At what biaxial strain in the (001) plane does the strain normal to the plane of ZnGa2S4 (I-4) reach 0.897 %, to within 0.200 %? We answer this with calculations using PBEsol in GPAW. Only the settings -2, -1, +1 and +2 % are open to calculation, and no values in between can be tried.

The first run, at -2 %, gives 1.904 %. So far the value is too high. Physics gives a clear hint here: a crystal that is stretched in a plane usually gets thinner across it. Following that hint, we move to +1 % and obtain -0.983 %. A linear estimate from the last two runs puts the target near -1.0 %. The nearest setting we can use is -1 %, and it gives 0.962 %. That is close enough to the target of 0.897 %, so we stop.